This section searches for the strain along [010] under uniaxial stress at which WMoSe3S (Pm) has a density of 7.559 g/cm³, within 0.007 g/cm³. The runs use rev-vdW-DF2 in VASP. At present, the runs are limited to -1.6, -0.8, 0, +0.8 and +1.6 %.

At 0 %, the starting run gives 7.627 g/cm³.

So far the result is too high, and stretching a crystal usually lowers its density. This points to +1.6 % as the next setting. It gives 7.554 g/cm³.

That result is close enough to 7.559 g/cm³, and the search stops after two runs.